I looked for the thickness of a film with (11-20) faces at which the mean nearest-neighbour distance of MoP (WC type) reaches 2.400 Å, within 0.001 Å, by calculating it with r2SCAN in VASP 6.6.1. Only 4.8, 6.4, 8 and 9.6 Å can be used as settings.

I started at 9.6 Å, which gives 2.418 Å. First run: an extreme setting, and the value is too high. There is nothing further out in that direction, so the search moves the other way. 8 Å gives 2.410 Å. The last step went in the right direction but not far enough, so I continued to 6.4 Å. It gives 2.402 Å. That moved the result toward the target without reaching it, so the next run was further along, at 4.8 Å. It yields 2.400 Å. This falls within the tolerance, which ends the search after four runs.